Let's find a crystal among 11 crystals of space group R3m that contain sulfur whose maximum zone-centre phonon frequency without LO shift is 283.85 cm⁻¹, within 30.00 cm⁻¹. We run VASP with PBEsol on one candidate at a time.

We start from what earlier calculations tell us about the mean nearest-neighbour distance of each candidate:

```
candidate	mean nearest-neighbour distance (Å)
AuSbS2	2.546
B2CS	1.685
Na2Li2SeS	2.683
Mg4CdSe2S3	2.482
MgZnCd2S4	2.419
Tl3AsS3	2.586
ScTlSeS	2.761
Zn3Be2Se2S3	2.261
Mg2Zn3Se2S3	2.379
LiCSN	1.479
ZnBeS2	2.152
```

We can use a trend from earlier results: among crystals of space group R3m that contain sulfur, when the mean nearest-neighbour distance goes up, the maximum zone-centre phonon frequency without LO shift mostly goes down. So when the maximum zone-centre phonon frequency without LO shift should be lower, we pick a candidate whose mean nearest-neighbour distance is larger.

We start with Mg4CdSe2S3, and its maximum zone-centre phonon frequency without LO shift comes out as 380.77 cm⁻¹.

The result exceeds the target. The next choice, AuSbS2, has a larger mean nearest-neighbour distance of 2.546 Å and gives 330.54 cm⁻¹.

Too high. Tl3AsS3, whose mean nearest-neighbour distance is 2.586 Å, is larger in mean nearest-neighbour distance and gives 342.88 cm⁻¹.

Tl3AsS3 doesn't follow the rule of thumb, since its result lies further from the target. So there is more to it than the mean nearest-neighbour distance. With the result too high, Na2Li2SeS is calculated next, as its mean nearest-neighbour distance of 2.683 Å is larger. The value obtained is 303.33 cm⁻¹.

This is the one, so we stop the search here.